## The search for a given band gap among crystals of two elements

The question considered here is which of 13 crystals of two elements reaches a band gap of 2.39 eV to within 0.20 eV. Calculations in the unnamed code with r2SCAN+rVV10 address it, candidate by candidate.

Values of the mean atomic mass, available beforehand for every candidate, are collected in the table below.

| candidate | structure | mean atomic mass (u) |
|---|---|---|
| MgO | R-3m | 20 |
| SnO | litharge | 67 |
| TiAl | WC type | 37 |
| LaN | P4/nmm | 76 |
| NaF | CsCl type | 21 |
| TiO2 | Pbca | 27 |
| MgS | wurtzite | 28 |
| SiI4 | Pa-3 | 107 |
| BaH2 | Pnma | 46 |
| LuN | rock salt | 94 |
| GaI3 | P2_1/c | 113 |
| PbS | zinc blende | 120 |
| MoS2 | P-6m2 | 53 |

As earlier results for crystals of two elements show, those with a higher mean atomic mass mostly have a smaller band gap, and this relationship informs the order in which candidates are examined.

As the first candidate, NaF is calculated, yielding a band gap of 7.10 eV.

The result is above the target, which points to a crystal with a higher mean atomic mass. For SiI4, with a mean atomic mass of 107 u, the value obtained is 3.05 eV.

To lower the result, a candidate with a higher mean atomic mass is selected, namely PbS (120 u). It yields 0.89 eV.

A linear estimate from the last two results puts the target near a mean atomic mass of 111 u. The closest remaining candidate is GaI3 (113 u), which yields 2.46 eV.

The deviation from the target lies within the tolerance. This crystal is accordingly the one sought, found after four runs.